Target: a band gap of 0.9 eV, with a tolerance of 0.2 eV. Candidates: 9 crystals that contain fluorine. Each is calculated in turn with PBEsol in VASP.

From earlier calculations, the formation energy of each candidate is already known:

\begin{tabular}{lr}
\hline
candidate & formation energy (eV/atom) \\
\hline
TaNbO4F2 (Pmma) & -2.86 \\
Mg2SnF6 (P-62m) & -2.98 \\
BaIF (P4/nmm) & -3.00 \\
Rb3MnF6 (I4/mmm) & -2.65 \\
CsBrF (I4/mmm) & -1.92 \\
AgPF4 (Cmmm) & -1.45 \\
SmCoPF (P4/nmm) & -2.10 \\
Ag5I4F (I4/mmm) & -0.35 \\
Na2LiF6 (P321) & -1.60 \\
\hline
\end{tabular}

Among crystals that contain fluorine, a higher formation energy has mostly gone with a smaller band gap in earlier results, and this guides which candidate we try. We start with CsBrF. Its band gap comes out as 2.6 eV. That result is too high, so a crystal with a higher formation energy comes next: AgPF4, whose formation energy is -1.45 eV/atom. It gives 1.1 eV. The result is close enough to 0.9 eV, so we have found the crystal we were after.